## Which of the films with (11-20) faces has the wanted ionisation energy

The task is to find which of 11 films with (11-20) faces has an ionisation energy of 4.937 eV, within 0.050 eV. We calculate the ionisation energy for one candidate at a time with PBEsol in VASP. We start from the band gap of each candidate, which earlier calculations provide. The table shows the values.

```
candidate          crystal structure    film  band gap (eV)
Al2GaN3(11-20)                 P-3m1   8.7 Å           0.55
Zn2Cd2TeS3(11-20)               P3m1  10.1 Å           1.17
GaAuTe2(11-20)                   R3m   8.9 Å           0.50
GaInAsP(11-20)                   R3m   6.1 Å           0.33
MgCd3Se3S(11-20)                 R3m  10.6 Å           1.57
AlAuO2(11-20)                   R-3m   7.2 Å           0.67
Ga2InSbP2(11-20)                P3m1   8.1 Å           0.81
Al2Ga3P4N(11-20)                 R3m   5.6 Å           0.51
ScAgS2(11-20)                    R3m   3.7 Å           1.93
CdPbTe2(11-20)                  R-3m   4.4 Å           1.00
BaTlSiH(11-20)                  P3m1   4.5 Å           0.22
```

The choice is guided by what earlier results show for films with (11-20) faces: where the band gap is larger, the ionisation energy is mostly higher as well.

We start with BaTlSiH(11-20), which gives 3.556 eV.

We are below the target. The next crystal, MgCd3Se3S(11-20), has a larger band gap (1.57 eV) and gives 5.849 eV.

From a straight line through the last two results, the target should sit at a band gap of about 1.03 eV. CdPbTe2(11-20), with 1.00 eV, is the nearest remaining candidate and gives 4.928 eV.

This is the one we were looking for, found after three runs.